**Finding the biaxial strain in the (0001) plane at which ScAlO3 (R3c) reaches a target strain normal to the plane**

Calculations with PBEsol in VASP determine at which biaxial strain in the (0001) plane the strain normal to the plane of ScAlO3 (R3c) reaches 0.6 % within 0.1 %. Computations were restricted to -1.6, -0.8, +0.8 and +1.6 %.

A first run at +0.8 % gives -0.6 %. The result is too low. It is known that a crystal that is stretched in a plane usually gets thinner across it, which points to -1.6 %. The run at -1.6 % gives 1.3 %. From a straight line through the last two results, the target lies at about -0.72 %. We run at -0.8 %, the nearest setting available, and obtain 0.6 %. The result matches the target of 0.6 % within tolerance, and no further runs are needed.